At what pressure does the density of TiSnPb2S6 (Amm2) come to 5.413 g/cm³, within a tolerance of 0.050 g/cm³? Calculations with PET-MAD-S 1.6 in UPET 0.3.1 are used to find out. For this question the available runs cover 0, 1, 2 and 4 GPa only.

The opening run is made at 0 GPa and comes out at 4.569 g/cm³.

Given that pressure raises the density, a result that is too low calls for a move toward 2 GPa. The run there gives 5.432 g/cm³.

This result lies within the tolerance, and the search ends.